At which strain along [11-20] under uniaxial stress does TiCrCo2Sb2 (R3m) reach a mean nearest-neighbour distance of 2.4710 Å, to within 0.0005 Å? This is settled by PBEsol calculations run in VASP. Available settings for the runs: 0, +0.5, +1 and +1.5 %, and no others.

The search starts at +0.5 %, which gives 2.4741 Å. That is too high, and one run does not show which way to move, so a second run goes at +1.5 %. It gives 2.4677 Å.

From the last two runs, a linear estimate gives roughly +0.98 %. The closest setting that can be run is +1 %, and it yields 2.4709 Å. That is within tolerance, so the search stops here.